This section identifies a crystal among 11 crystals that contain niobium whose formation energy equals -1.07 eV/atom within 0.10 eV/atom. Each candidate is calculated in turn with PBEsol in Quantum ESPRESSO 7.5.

For each candidate, the mean nearest-neighbour distance is known from earlier calculations, as the following table shows.

```
candidate    structure  mean nearest-neighbour distance (Å)
TiTa4NbC6         P3m1                                2.204
Nb3CN2            C2/m                                2.177
Zr2Ti3Nb         P-6m2                                2.773
TiNbC2           Fd-3m                                2.178
Ti3TaNb2C6        P2/m                                2.164
NbCu3       Cu3Au type                                2.663
NbRhIr2         P4/mmm                                2.734
TaNbCN            R-3m                                2.182
SrNbO3            Imma                                2.134
NbW2Si3Ge3        I4mm                                2.649
KNbO3             P4mm                                2.096
```

Among crystals that contain niobium, earlier results indicate that the mean nearest-neighbour distance and the formation energy mostly rise together, with a larger mean nearest-neighbour distance pointing to a higher formation energy. This guides the search.

The first candidate is NbW2Si3Ge3, whose formation energy comes out at -0.30 eV/atom. To bring the value down, we move to TiTa4NbC6, which has a smaller mean nearest-neighbour distance (2.204 Å). Its result is -0.73 eV/atom. A smaller mean nearest-neighbour distance should lower the result, so we calculate KNbO3, with 2.096 Å, and find -2.61 eV/atom. From a straight line through the two most recent results, the target corresponds to a mean nearest-neighbour distance of about 2.184 Å. The closest remaining crystal is TaNbCN (2.182 Å), with a result of -0.95 eV/atom. A linear estimate from the last two results places the target near a mean nearest-neighbour distance of 2.176 Å. The nearest remaining candidate, Nb3CN2 with 2.177 Å, yields -1.04 eV/atom. The crystal thus meets the target of -1.07 eV/atom, and no further candidate is needed.